This page tracks a search among 11 crystals of three elements. The goal is a formation energy of -0.7054 eV/atom, give or take 0.1000 eV/atom. Candidates are calculated one by one with LDA in VASP.

Each candidate comes with a known mean atomic mass, shown here.

| candidate | mean atomic mass (u) |
|---|---|
| AlGa2Sb3 (P3m1) | 89 |
| Ni3Sn2Sb2 (C2/m) | 94 |
| ZrTiC2 (P6_3mc) | 41 |
| VMnS4 (Cmmm) | 39 |
| ZrTiO4 (P2_1) | 34 |
| AlInO3 (Cm) | 38 |
| Cu2PdSn (P-6m2) | 88 |
| HfTi6N7 (I4/mmm) | 40 |
| Ag2Au3Pt (P4mm) | 167 |
| GaAlN2 (P3m1) | 31 |
| HfTa2C3 (I4/mmm) | 96 |

Among crystals of three elements, a higher mean atomic mass mostly goes with a higher formation energy. This comes from earlier results. It helps us pick the next candidate.

1. Candidate 1 is AlInO3. It gives -2.5497 eV/atom.
2. Too low. We move to a higher mean atomic mass and try HfTa2C3 (96 u). The result is -0.8027 eV/atom.

This is the crystal the search was after. It took two runs to find it.